At what pressure would the band gap of CO2 (Pa-3) reach 6.88 eV, within 0.01 eV? Calculations with PBEsol in Quantum ESPRESSO were used to find out. The calculations started from structures that had already been relaxed with HSE06+D3. Only a fixed set of settings was available for the simulations: 0, 1, 2 and 4 GPa.

A first calculation at 0 GPa yielded 6.81 eV. Since the first run, at one end of the settings, had landed too low, the remaining candidates all lay on one side of it. The calculation at 2 GPa followed and returned 6.95 eV. A straight line through the last two runs reached the target at about 1.0 GPa. The nearest available setting was 1 GPa, which gave 6.88 eV. The run at 1 GPa gave 6.88 eV, close enough to 6.88 eV, and the search ended after three runs.

For reference, the runs appear below in the sequence in which they were performed.

```
pressure (GPa)	band gap (eV)
0	6.81
2	6.95
1	6.88
```